Among 12 antimony-doped crystals, we look for one with a change in volume per atom of 5.8 %, to within 0.2 %. Calculations use PET-MAD-S 1.6+D3(BJ) in UPET, one candidate per run.

We start from the distance to the site's neighbours of each candidate, known from earlier calculations:

```
candidate   crystal structure                                                                defect  mean distance to neighbours (Å)
Ga2AsP                  P-4m2                                            Sb-doped, cell of 32 atoms                           2.5610
Sn3Se4S2                   Cm                                            Sb-doped, cell of 27 atoms                           2.9186
BiTe                    P-3m1                                            Sb-doped, cell of 36 atoms                           3.1213
PtSnSe2S2                  Pm                                            Sb-doped, cell of 24 atoms                           2.7126
MgZnO2                   Amm2                                            Sb-doped, cell of 24 atoms                           2.2759
CdHgSeS                   R3m    Sb-doped, −3% biaxial strain in the (0001) plane, cell of 28 atoms                           2.6921
MoTeS                   P-3m1                                            Sb-doped, cell of 24 atoms                           2.7624
AlGa2InAs4                R3m                                            Sb-doped, cell of 32 atoms                           2.5888
TiS2                CdI2 type                                            Sb-doped, cell of 27 atoms                           2.8351
Mo2TeSe2S                P3m1  Sb-doped, +1.6% biaxial strain in the (0001) plane, cell of 24 atoms                           2.7799
HfSeS                   P-3m1                                            Sb-doped, cell of 24 atoms                           2.7256
ZnCdHgTe3                  P1                                            Sb-doped, cell of 36 atoms                           2.6431
```

Earlier results for antimony-doped crystals show that those with a larger distance to the site's neighbours mostly have a smaller change in volume per atom. We use this to guide the choice.

1. We start with Sb-doped MoTeS. Its change in volume per atom comes out as 0.0 %.
2. That's too low, so next is a crystal with a smaller distance to the site's neighbours: Sb-doped MgZnO2, at 2.2759 Å. It gives 7.1 %.
3. The last value is too high. A larger distance to the site's neighbours points to Sb-doped AlGa2InAs4, at 2.5888 Å, which gives 1.5 %.
4. Because the result is too low, Sb-doped Ga2AsP is calculated next. Its distance to the site's neighbours of 2.5610 Å is smaller, and it yields 1.6 %.

The search comes up empty this time. Every result so far, together with the rule we followed, points to a distance to the site's neighbours between 2.2759 Å and 2.5610 Å for the wanted crystal. Yet no untried candidate has a value in that window. Sb-doped MgZnO2 came closest, with 7.1 %.